At which pressure does CdTiO3 (R-3) have a lattice parameter a of 5.2370 Å? A deviation of up to 0.0030 Å is accepted. The search uses r2SCAN calculations run in VASP. The set of accessible settings is limited to 0, 2, 4, 6 and 8 GPa.

At 0 GPa, the first run gives 5.2602 Å. The last result was too high. It follows from physics that pressure usually shortens the lattice parameters. The search accordingly proceeds to 4 GPa. The run gives 5.2318 Å. The target lies between the results at 0 GPa and 4 GPa. The next run is at 2 GPa, between the two. It gives 5.2453 Å. The search ends without a match. The target, 5.2370 Å, falls between the results for 2 GPa and 4 GPa. These two settings are adjacent. Neither lies within the tolerance. The best result is 5.2318 Å, obtained with 4 GPa. Interpolating linearly gives about 3.2 GPa.